# Finding the biaxial strain in the (110) plane that sets the density of TiN (rock salt)

Worked exercise: using GFN1-xTB in tblite, determine the biaxial strain in the (110) plane for which the density of TiN (rock salt) equals 5.629 g/cm³ to within 0.010 g/cm³. The settings at which a run can be made are -2, -1, 0, +1 and +2 %, and none besides.

A first calculation at 0 % yields 5.605 g/cm³. Our value is too low at this stage. Since stretching a crystal usually lowers its density, the next setting to try is -1 %, and it gives 5.666 g/cm³. No available setting meets the tolerance. The target, 5.629 g/cm³, falls between the results at the neighbouring settings -1 % and 0 %, and the nearer of them is 0 %, giving 5.605 g/cm³. Interpolating linearly between the two, we would reach the target at roughly -0.4 %.